Which of 10 crystals of space group P4/mmm that contain carbon has an elastic constant C11 of 426.15 GPa, within 10.00 GPa? We answer this by calculating the elastic constant C11 of one candidate after another with MACE-MPA-0 in MACE 0.3.16.

The following table lists the formation energy of the candidates, taken from earlier calculations.

| candidate | formation energy (eV/atom) |
|---|---|
| TaNbV2C4 | -0.501 |
| ZrVC2 | -0.467 |
| Co6PtRuC2 | 0.159 |
| MgAlNi6C2 | -0.201 |
| Zr2CN | -1.375 |
| HfTaNb2C4 | -0.713 |
| HfNbCN | -1.203 |
| Mn6SiGeC2 | -0.167 |
| HfTiC2 | -0.890 |
| Mn6GaInC2 | -0.130 |

Earlier results for crystals of space group P4/mmm that contain carbon show that those with a higher formation energy mostly have a lower elastic constant C11. This guides the choice of candidates.

1. The calculation begins with Zr2CN and yields 496.28 GPa.
2. This is above the target, so a crystal with a higher formation energy is next: HfTiC2, with -0.890 eV/atom. It gives 498.30 GPa.
3. The value for HfTiC2 lies further from the target than expected from the formation energy. This shows that the formation energy is not all that counts. The search proceeds. Since the result exceeds the target, the next candidate has a higher formation energy. This is HfTaNb2C4 (-0.713 eV/atom), which gives 677.37 GPa.
4. Contrary to the rule of thumb, HfTaNb2C4 moved the result away from the target. The formation energy thus does not determine the outcome alone, and the search goes on. To lower the result, we select Mn6GaInC2, with a higher formation energy of -0.130 eV/atom. Its value is 277.68 GPa.
5. A straight line through the two most recent results meets the target at a formation energy near -0.347 eV/atom. The nearest remaining candidate, ZrVC2 with -0.467 eV/atom, gives 430.89 GPa.

With a result matching 426.15 GPa, this crystal is the one sought, identified after five runs.